Tuning the volume per atom of LiLaVAs2 (Pmmm) through the biaxial strain in the (100) plane

The aim of this part is to find the biaxial strain in the (100) plane at which the volume per atom of LiLaVAs2 (Pmmm) reaches 19.939 Å³, to within 0.050 Å³, using PBEsol calculations in VASP. Only the settings 0, +1.2, +2.4 and +3.6 % were available for the runs.

I started with a run at 0 %, which gives 19.043 Å³. Physics gives a clear hint here: stretching a crystal usually gives it more volume. With the value too low, the next setting to try was +1.2 %, and it produced 19.348 Å³. The last two runs give a straight line that meets the target at roughly +3.5 %, and the run at the closest available setting, +3.6 %, gives 19.960 Å³. This value is sufficiently close to the target, and so no further runs were needed.